The task is to find a thickness of a film with (100) faces for LiC (Immm). At that thickness of a film with (100) faces, the electron affinity should be 2.598 eV, within 0.008 eV. Calculations with PBE in VASP 6.6.1 answer this. The settings at which a calculation may be performed are restricted to 5.4, 7.3, 9.1 and 10.9 Å.

The search begins at 9.1 Å. There the value is 2.724 eV.

The value is too high. With one run, the direction is open. A second run at 7.3 Å yields 2.594 eV. This is within the tolerance. The search ends here.